I used PBEsol in GPAW to find which of 9 crystals of space group P-1 that contain selenium reaches a band gap of 1.65 eV. The tolerance was 0.06 eV, and each run covered one candidate.

I looked up the mean nearest-neighbour distance for each candidate in earlier calculations. The table below lists them.

| candidate | mean nearest-neighbour distance (Å) |
|---|---|
| Pd3PtSe4S4 | 2.293 |
| Tl2SiSe3 | 2.542 |
| Pb8Te6SeS | 3.091 |
| Rh2SbSe8 | 2.500 |
| WSe3 | 2.397 |
| WSnTe2Se2 | 2.628 |
| Na3Y3Se2S4 | 2.772 |
| PdPt3Se4S4 | 2.303 |
| K2SnSe3 | 2.787 |

Among crystals of space group P-1 that contain selenium, a larger mean nearest-neighbour distance mostly goes with a larger band gap. That is what earlier results show. It guided my choice here.

WSe3 came first. Its band gap is 0.00 eV. That is too low. So the next candidate has a larger mean nearest-neighbour distance: K2SnSe3, at 2.787 Å. It gives 1.62 eV. This is the one. The search among the crystals stops here.